The biaxial strain in the (11-20) plane at which ScAl2InO6 (R3) reaches a target mean nearest-neighbour distance

The question here is which biaxial strain in the (11-20) plane sets the mean nearest-neighbour distance of ScAl2InO6 (R3) to 1.9418 Å, within 0.0009 Å, and we answer it with MACE-MPA-0 calculations in MACE. Calculations are possible at -2, -1, 0, +1 and +2 % and at no intermediate or further settings.

Our first run uses 0 % and returns 1.9387 Å. So far the result is too low, and stretching a crystal usually moves its atoms apart. The search therefore continues with +2 % and obtains 1.9436 Å.

A straight line through the last two runs reaches the target at about +1.3 %. The nearest available setting is +1 %, and it gives 1.9413 Å. This lies within the tolerance of the target, so the search ends.